Biaxial strain in the (0001) plane needed for V2Se3S (P3m1) to reach a target density

At which biaxial strain in the (0001) plane does the density of V2Se3S (P3m1) come to 5.470 g/cm³, within 0.020 g/cm³? PBE+D3(BJ) calculations in GPAW were used to find out. The calculations could be set up at -2, -1, 0, +1 and +2 % and at no other settings.

Run one was done at 0 % and gave 5.535 g/cm³.

The last result was too high. The next setting, +1 %, was chosen on the side indicated by the fact that stretching a crystal usually lowers its density. It gave 5.458 g/cm³.

The result met the target of 5.470 g/cm³ within the tolerance, so no further runs were made.